The task is to find, among 12 crystals of space group Cmcm, a crystal whose band gap is 1.32 eV, allowing a deviation of 0.10 eV. We calculate the candidates one after another with r2SCAN+rVV10 in the unnamed plane-wave code. Before we begin, we collect the known values of mean atomic mass for all candidates in a table.

\begin{tabular}{lr}
\hline
candidate & mean atomic mass (u) \\
\hline
CaSi & 34.08 \\
GaN & 41.87 \\
Ga2O3 & 37.49 \\
CuI & 95.22 \\
YSi & 58.50 \\
SnS & 75.38 \\
AlN & 20.49 \\
CaBi2 & 152.68 \\
MgO & 20.15 \\
PbS & 119.63 \\
Na2CrO4 & 23.14 \\
PbSe & 143.09 \\
\hline
\end{tabular}

For crystals of space group Cmcm, earlier results suggest a simple rule: where the mean atomic mass is higher, the band gap is mostly smaller. We let this rule guide the search.

The first candidate is MgO, with a calculated band gap of 3.88 eV. Because this is too high, the next run is for PbS, a crystal with a higher mean atomic mass (119.63 u). It yields 1.34 eV. The value of 1.34 eV for PbS lies within the tolerance, so no further candidates need to be calculated. The search took two runs.